**Finding the pressure that gives HfTiPb2O6 (P4/mmm) the wanted lattice parameter c**

This memo describes a search for the pressure at which HfTiPb2O6 (P4/mmm) has a lattice parameter c of 8.0698 Å, within 0.0060 Å. Each run is a calculation with MACE-MPA-0 in MACE 0.3.16. The available settings are limited to 0, 2, 4 and 8 GPa, and no runs are possible between or beyond them.

Starting at 0 GPa, the calculation gives 8.0975 Å. The value so far is too high. Since pressure usually shortens the lattice parameters, the next run moves to 4 GPa, which gives 8.0373 Å. The straight line through the last two points crosses the target at about 1.8 GPa. Running at 2 GPa, the closest available setting, gives 8.0667 Å. This meets the tolerance, and no further runs are needed.